Finding the biaxial strain in the (100) plane that gives ZrTiO4 (Cmmm) the wanted strain normal to the plane

For ZrTiO4 (Cmmm), we look for the biaxial strain in the (100) plane at which the strain normal to the plane comes to -1.0 %, allowing 0.1 % either way. We use rigid-ion Morse in LAMMPS 22 Jul 2025 for each calculation. Only the settings -1.6, -0.8, +0.8 and +1.6 % can be used for the runs, so we have to pick from this list.

For a start, we try -1.6 %, which gives 1.1 %. The current result is too high. We can use what we know, namely that a crystal that is stretched in a plane usually gets thinner across it, to pick -0.8 % as the next setting. It gives 0.6 %. A linear estimate based on the last two runs points to about +1.76 %. At +1.6 %, the nearest available setting, the result is -1.1 %. This is close enough to -1.0 %: +1.6 % gives -1.1 %. In total, we made three runs.